## A crystal with a chosen effective electron mass among crystals of space group P2/m

Aim: find which of 13 crystals of space group P2/m has an effective electron mass of 0.45 mₑ, within 0.01 mₑ. The effective electron mass is calculated with r2SCAN in VASP, one candidate at a time. Known values of band gap from earlier calculations are given in the table for each candidate.

```
candidate   band gap (eV)
Ga5InN6             0.514
HfCd4SnO8           1.519
YSc2InN4            1.210
HfGe3O8             2.252
ScAl2GaN4           2.192
ScGa2InN4           1.280
TlCu7O4             0.564
Y3Sc2BN6            0.709
Mg7ZnO8             4.676
BaSrZrHfO6          3.912
Si3GeO8             4.811
YSc2Al3N6           1.181
YAl5N6              2.387
```

Earlier results for crystals of space group P2/m show a trend. Those with a larger band gap mostly have a larger effective electron mass. This guides the choice of candidates.

Run 1 is for Ga5InN6. It gives 0.22 mₑ. The result is too low. Next is a crystal with a larger band gap: BaSrZrHfO6, with 3.912 eV. It gives 0.54 mₑ. This is too high. The next choice is YAl5N6, whose band gap is smaller, at 2.387 eV. It gives 0.45 mₑ. It matches 0.45 mₑ within the tolerance. The search ends with this crystal.